Target: effective electron mass of 0.219 mₑ (tolerance 0.040 mₑ). Candidates: 11 crystals that contain silicon. Method: r2SCAN, GPAW, one candidate per run.

Values of the band gap, known from earlier calculations, are:

| candidate | structure | band gap (eV) |
|---|---|---|
| HfSi2SnO8 | Immm | 3.452 |
| Si2GeO6 | C2 | 5.482 |
| Sc2SiGeO7 | Cm | 4.997 |
| HfSiO4 | P-3m1 | 4.384 |
| SiGe | zinc blende | 0.781 |
| Mg2Si | antifluorite | 0.450 |
| HfSiO4 | Fmmm | 4.800 |
| HfSi2SnO8 | P2 | 4.370 |
| Si5Ge7P16 | P1 | 0.526 |
| HfSiO4 | P2_1/c | 3.679 |
| ZnAg2SiS4 | I-42m | 1.628 |

The choice of the next candidate follows a trend seen in earlier results for crystals that contain silicon: a larger band gap mostly comes with a larger effective electron mass.

For Si2GeO6, the first candidate, the calculation gives 0.523 mₑ.

The result exceeds the target. The next choice, HfSiO4 (P-3m1), has a smaller band gap of 4.384 eV and gives 0.802 mₑ.

The result for HfSiO4 (P-3m1) moved away from the target, contrary to the rule of thumb. Band gap is therefore not the only factor. Since the value is above the target, ZnAg2SiS4 is chosen for its smaller band gap (1.628 eV). Result: 0.224 mₑ.

This crystal fits the search, which ends after three runs.